At which biaxial strain in the (11-20) plane does the mean nearest-neighbour distance of GaInAs2 (P3m1) reach 2.55 Å, within 0.01 Å? Answered by PBE calculations in SIESTA 5.4.2. Only -1.5, 0, +1.5 and +3 % are available as settings.

The first setting, 0 %, gives 2.57 Å. Value too high. Because stretching a crystal usually moves its atoms apart, the search moves to -1.5 %. Result: 2.55 Å. The target of 2.55 Å is met within tolerance, so the search stops here.